I want to find the strain along [1-100] under uniaxial stress at which ReB2 (P6_3/mmc) has a uniaxial stress of −13.6 GPa, within 1.0 GPa. For this, I run PBEsol calculations in VASP. My calculations are restricted to the settings -2, -1, +1 and +2 %, so I cannot evaluate any value in between.

Run 1 is at +2 %. It gives 11.5 GPa.
The last run left the value too high. Given that more stretching needs more tensile stress, the next setting should be +1 %. With it I get 6.0 GPa.
A straight line through the last two runs reaches the target at about −2.6 %. The nearest available setting is −2 %, which gives −13.1 GPa.
With this the target is met, and I close the search after three runs.